For FeNi (WC type), the thickness of a film with (11-20) faces is changed until the mean nearest-neighbour distance comes to 2.4156 Å, within 0.0010 Å. Method: PET-OMat-S. Program: UPET 0.3.1. Runs are available only at 4.9, 6.2, 7.4 and 8.6 Å.

Starting at 7.4 Å gives 2.4329 Å.

This is above the target. To find the direction, a second run is made at 4.9 Å. It gives 2.4151 Å.

This meets the target of 2.4156 Å. No further runs.